Which biaxial strain in the (001) plane brings the volume per atom of RbLuCd6 (C2/m) to 24.341 Å³, within 0.020 Å³? LDA calculations in GPAW 26.7.0 give the answer. We can run at -1, -0.5, 0, +0.5 and +1 % only.

A first run at 0 % yields 24.535 Å³.

Stretching a crystal usually gives it more volume. With the current value too high, the next setting is -1 %, which yields 24.340 Å³.

This is within tolerance of the target, so the search ends.

By interpolation between runs, the value 24.341 Å³ falls at about -0.995 %.